### Tuning the minimum direct gap of PbTe (rock salt) by biaxial strain in the (001) plane

For PbTe (rock salt), we look for the biaxial strain in the (001) plane that gives a minimum direct gap of 0.767 eV, accepting a deviation of 0.004 eV. The runs are done with FLEUR at the PW91 level. The crystal structures had been relaxed with PBEsol before these calculations. Keep in mind that calculations are possible at -1.5, 0, +1.5 and +3 % and at no other settings.

We begin with +1.5 %, which yields 0.755 eV.

Too low. To learn the direction, we make a second run at -1.5 %, which yields 0.626 eV.

The last step went the wrong way. We turn around and try +3 %, on the other side. It gives 0.774 eV.

Result of the search: no setting found. Neighbouring settings +1.5 % and +3 % give values on either side of the target of 0.767 eV, and both are outside the tolerance. Closest setting: +3 %, at 0.774 eV. Linear estimate for the target: about +2.4 %.